**Finding the thickness of a film with (100) faces at which WO3 (P4/ncc) reaches a given band gap**

Consider WO3 (P4/ncc). Calculations with PBE in CP2K 2026.2 are used to find the thickness of a film with (100) faces at which its band gap equals 2.6 eV, to within 0.1 eV. The crystal structures used here had been relaxed beforehand with another method, PBEsol. Runs are available only at 5.3, 7.9, 10.5 and 13.2 Å, and no intermediate settings may be used.

Starting at 13.2 Å, we find 1.1 eV. The first run sat at the very edge of the available settings, and its value came out too low. That leaves only one direction in which to move, so the next run uses 7.9 Å. The result is 1.7 eV.

Since the last step helped but fell short, we go on to 5.3 Å, which gives 2.6 eV. This is within the tolerance of the target, so the search ends here.